Finding the biaxial strain in the (001) plane that gives ThGe2 (I4_1/amd) a target volume per atom

Here we search for the biaxial strain in the (001) plane that brings the volume per atom of ThGe2 (I4_1/amd) to 22.807 Å³ within 0.020 Å³, using r2SCAN in the unnamed plane-wave code. Keep in mind that runs are possible only at -2.25, -1.5, -0.75 and 0 %.

The first run, at 0 %, gives 22.919 Å³. So far the result is too high. We know that stretching a crystal usually gives it more volume, and this tells us which side to move to. The next setting is −1.5 %, and it gives 22.649 Å³.

A linear estimate from the last two runs puts the target near −0.62 %. We run at −0.75 %, the closest available setting, and get 22.800 Å³. This is close enough to 22.807 Å³, so the search is complete after three runs.

For reference, all of these runs are collected here in the order they were carried out.

| strain (%) | volume per atom (Å³) |
|---|---|
| 0 | 22.919 |
| −1.5 | 22.649 |
| −0.75 | 22.800 |